Tuning the density of states near the Fermi level of FeCo5 (Cm) by share of Co replaced by Ru

This search finds the share of Co replaced by Ru for which FeCo5 (Cm) reaches a density of states near the Fermi level of 1.229 states/eV per atom, with a tolerance of 0.005 states/eV per atom. Runs use PBEsol in the unnamed plane-wave code. Only the following settings are available for runs: 0, 3.33, 5 and 10 %.

Run 1 is at 3.33 %: 1.284 states/eV per atom.

The value is above target. To find the direction, the next run is at 5 %: 1.311 states/eV per atom.

The last step went the wrong way. The next run, on the other side at 0 %, gives 1.228 states/eV per atom.

The target is met within the tolerance, which ends the search.

Between the runs, interpolation gives about 0.06 % for exactly 1.229 states/eV per atom.